Target mean nearest-neighbour distance for BaTiO3 (Amm2): a search over pressure

Question: what pressure gives BaTiO3 (Amm2) a mean nearest-neighbour distance of 2.101 Å, within 0.003 Å? The runs below use SevenNet-l3i5+D3(BJ) as implemented in SevenNet. Available settings: 0, 3, 6 and 9 GPa. Calculations at other settings are not possible.

The first run, at 3 GPa, gives 2.083 Å.

The value falls short of the target. With only one run I cannot tell which way to go, so I try 6 GPa, which gives 2.092 Å.

From a straight line through the last two points, the target lies at roughly 9.0 GPa. I use 9 GPa and get 2.108 Å.

I stop here without a hit. The target, 2.101 Å, falls between the results for the adjacent settings 6 GPa and 9 GPa, and neither result is close enough. I record 9 GPa as the closest, with 2.108 Å, and a linear estimate of about 7.7 GPa for the point where 2.101 Å would be reached.